Searching crystals that contain oxygen for a chosen density

In this example we search 14 crystals that contain oxygen for one with a density of 2.57 g/cm³, within 0.20 g/cm³. Each candidate's density is calculated in turn with mBEEF in VASP. The following table gives the mean atomic mass of each candidate. These values are already known.

```
candidate,mean atomic mass (u)
BaSr5O6 (P-62m),56.0
ScVO4 (I4_1/a),26.6
TaNbGa2O8 (P2),45.1
Mg2Sc6O (Fm-3m),37.1
Ca2NiPtO6 (P-3m1),43.0
LaGaO3 (cubic perovskite),51.3
IrWO4 (Cmmm),73.3
MgFe3O4 (Pm-3m),32.0
CaTiO3 (I4/mcm),27.2
Sr2TaFeO6 (P4/mmm),50.8
PbTiO3 (P4mm),60.6
Li3PO4 (Pmn2_1),14.5
Al2SnPbO6 (P4/mmm),47.6
La2O3 (P-3m1),65.2
```

Among crystals that contain oxygen, a higher mean atomic mass has mostly gone with a higher density in earlier results, and this helps us decide what to try next.

The first candidate is ScVO4. Its density comes out as 4.16 g/cm³. We are above the target, so we go to Li3PO4, whose mean atomic mass is lower at 14.5 u. This gives 2.53 g/cm³. The result is near enough to 2.57 g/cm³, and this crystal is the one we wanted.